**Searching crystals that contain oxygen for a chosen effective hole mass**

Calculations with r2SCAN+D4 in VASP search 14 crystals that contain oxygen for an effective hole mass of 1.43 mₑ, within 0.10 mₑ, one candidate at a time. The structures we use had previously been relaxed with a different method, r2SCAN. Earlier calculations supply the band gap for all candidates, and the table below lists them.

```
candidate           band gap (eV)
MgSO4 (Cmcm)                 6.60
SrCu2O2 (I4_1/amd)           2.14
SrHgO2 (Pnma)                0.79
CaCu2O2 (I4_1/amd)           1.72
Ca5ZnO6 (P-6m2)              2.75
AlInCu2O4 (P2/m)             1.40
Al2SiO5 (P-1)                6.64
SrZnO2 (Pnma)                2.78
SrCaC2O6 (Pmc2_1)            5.47
BaCu2O2 (I4_1/amd)           1.65
Ba2Bi2O5 (P2_1/c)            2.30
Mg5ZnO6 (P-6m2)              3.27
Mg3Zn2CdO6 (P3m1)            1.42
SrBeO2 (Cmcm)                4.14
```

The search draws on a trend among crystals that contain oxygen: in earlier results, those with a larger band gap mostly show a larger effective hole mass.

For the first candidate, MgSO4, the calculation gives 2.59 mₑ.

Too high, so we pick a crystal with a smaller band gap. The choice is SrBeO2, at 4.14 eV, which gives 1.37 mₑ.

This meets the target of 1.43 mₑ, so this crystal is the one sought.